Among 11 crystals of space group Imm2, we look for one whose mean nearest-neighbour distance lies within 0.03 Å of 2.45 Å. The calculations use VASP 6.6.1 at the PBE level, one candidate at a time.

The candidates, with their known values of mean atomic mass, are as follows.

```
candidate	mean atomic mass (u)
ZrHfNb3N5	61.8
CaZrSi2Sn2	70.8
Al2InSbAs2	73.4
BaSrSb	115.6
SrGa2In2	91.3
LiInCuS3	46.9
Zn2CdTeS2	72.5
Na2Bi2Te3Se	115.7
Ti2CN	30.4
Al4W4BiSb3	118.1
Zn4HgTeSe4	90.6
```

Earlier results for crystals of space group Imm2 show that those with a higher mean atomic mass mostly have a larger mean nearest-neighbour distance, and this guides the choice of the next candidate. The calculation for SrGa2In2, the first candidate, yields a mean nearest-neighbour distance of 2.89 Å. Too high. The next choice is ZrHfNb3N5, whose mean atomic mass of 61.8 u is lower, and it yields 2.22 Å. A linear estimate from the last two results suggests a mean atomic mass of roughly 71.9 u. The nearest remaining candidate is Zn2CdTeS2, at 72.5 u, which yields 2.47 Å. This crystal meets the target of 2.45 Å, which concludes the search after three runs.